Target: an electron affinity of 2.456 eV, within 0.070 eV. Candidates: 12 films that contain aluminium. Method: PW91 in SIESTA, one candidate at a time. The structures used here come from an earlier relaxation with PBE. Earlier calculations provide the band gap for all candidates, as listed here.

```
candidate            crystal structure                     film  band gap (eV)
ScAlInN3(11-20)                   P3m1                    7.9 Å           0.34
Sc3Al2BN6(11-20)                     –    9 Å, B at the surface           0.79
LiAlO2(001)                   P4_12_12                    7.9 Å           3.75
AlInSbAs(11-20)                    R3m                    4.4 Å           1.59
Al2PN(11-20)                      P3m1                   15.7 Å           0.53
AlBN2(11-20)                      P3m1                    8.6 Å           2.75
AlGa5N6(10-10)                    P31m                   14.4 Å           2.00
LaAlO3(100)                     I4/mcm                   10.8 Å           3.73
AlGaInAs3(010)                       –  10 Å, As at the surface           0.88
ScAlN2(11-20)                        –   9 Å, Al at the surface           0.95
Al5Ga5In5As9P6(010)                  –   10 Å, P at the surface           0.86
Al2BAs3(11-20)                    P3m1                    5.8 Å           0.21
```

The search relies on a rule for films that contain aluminium. From earlier results, those with a larger band gap mostly show a smaller electron affinity.

We start with Al2BAs3(11-20). It gives 4.261 eV.

Too high. We pick a candidate with a larger band gap, LaAlO3(100) (3.73 eV). The result is 2.410 eV.

The search is complete. This is the crystal it was looking for.